Tuning the volume per atom of K2ZrWO6 (P4/mmm) by pressure

At which pressure does the volume per atom of K2ZrWO6 (P4/mmm) reach 12.749 Å³, within 0.040 Å³? Calculations with PBEsol in VASP answer this. Calculations can be run at 0, 3, 6, 9 and 12 GPa only.

The search starts at 0 GPa, with a result of 13.212 Å³. The current value is too high. It is known that pressure lowers the volume per atom. The next setting is therefore 3 GPa, giving 12.983 Å³.

The last two runs, joined by a straight line, put the target at about 6.1 GPa. The run at 6 GPa, nearest available, gives 12.776 Å³. The result is within the tolerance, and the search stops.